### Minimum direct gap of SiO2 (P4_12_12) as a function of biaxial strain in the (001) plane

At which biaxial strain in the (001) plane does SiO2 (P4_12_12) reach a minimum direct gap of 5.429 eV, within 0.006 eV? Runs with LDA in the unnamed plane-wave code answer this. These calculations start from structures relaxed with PBEsol. The grid of settings is fixed at -1.5, -0.75, 0, +0.75 and +1.5 %, so every run has to use one of these.

The first calculation, at 0 %, returns 5.365 eV. The value is below target. To find the direction, a second run at +0.75 % gives 5.333 eV. The last two runs put the target at about −1.50 % on a straight line. The closest setting, −1.5 %, gives 5.427 eV. This result is close enough to 5.429 eV, and the search ends.

Runs so far, in the order they were carried out:

| strain (%) | minimum direct gap (eV) |
|---|---|
| 0 | 5.365 |
| 0.75 | 5.333 |
| −1.5 | 5.427 |